Among 10 crystals that contain tin, I'm looking for one whose density comes to 8.5 g/cm³, within 0.2 g/cm³. Method: SevenNet-0 in SevenNet, one candidate per run.

Known mean atomic mass for all candidates:

| candidate | mean atomic mass (u) |
|---|---|
| GeSn4Pb7 (Cm) | 166 |
| SrSn2PbO6 (P4/mmm) | 63 |
| ZrSnO4 (C2) | 46 |
| BaSrTiSnO6 (Pmmm) | 49 |
| Ge3Sn2Pb3 (Pm) | 135 |
| InAuPdSn (P3m1) | 134 |
| Nb4NiSn (P4/mcc) | 92 |
| CaTi2SnO6 (Fm-3m) | 35 |
| GeSn3O8 (Cmmm) | 46 |
| Si3Ge2SnN8 (Pm) | 33 |

For crystals that contain tin, previous results show the density is mostly higher where the mean atomic mass is higher. We use this to pick the next candidate.

1. The first run is for CaTi2SnO6: 4.8 g/cm³.
2. Too low. Going to a higher mean atomic mass, I picked InAuPdSn (134 u), which gives 10.1 g/cm³.
3. A straight line through the last two results puts the target at a mean atomic mass of about 104 u. Among the remaining candidates, Nb4NiSn comes nearest, at 92 u. It gives 8.5 g/cm³.

This result fits, so this crystal is the answer and the search ends.